Calculations with PBE in GPAW are used to find a pressure for Cr3Si (Pm-3n). At that setting, the density should equal 7.025 g/cm³ within 0.020 g/cm³. Only the settings 0, 4, 8 and 16 GPa can be computed. Values between them are not available.

The search starts at 0 GPa, which gives 6.638 g/cm³. The current value is too low. We recall that pressure raises the density. This points to 8 GPa as the next setting, and the calculation gives 6.842 g/cm³. On a linear estimate, the target lies at about 15.2 GPa. The nearest setting we can use is 16 GPa. There the value is 7.029 g/cm³. This lies within the tolerance of the target, so the search ends.

The table below lists all runs described above, in the order in which they were made.

| pressure (GPa) | density (g/cm³) |
|---|---|
| 0 | 6.638 |
| 8 | 6.842 |
| 16 | 7.029 |